Tuning the lattice parameter c of TiSi (Pnma) by share of Ti replaced by Hf

This search looks for the share of Ti replaced by Hf at which TiSi (Pnma) has a lattice parameter c of 5.0231 Å, within 0.0080 Å. Each run uses MACE-MPA-0 in MACE. Runs are available only at 0, 6.25, 12.5 and 25 %.

At 6.25 %, the first run gives 4.9838 Å. The result is too low. To learn the direction, a second run is made at 12.5 %. It gives 5.0074 Å. The value moved toward the target but fell short. So the next run goes further, to 25 %. It gives 5.0482 Å. The settings 12.5 % and 25 % are neighbours. The target of 5.0231 Å lies between their results. Neither result is within the tolerance. The closer one is 12.5 %, with 5.0074 Å. A straight line between the two results reaches the target at about 17.3 %.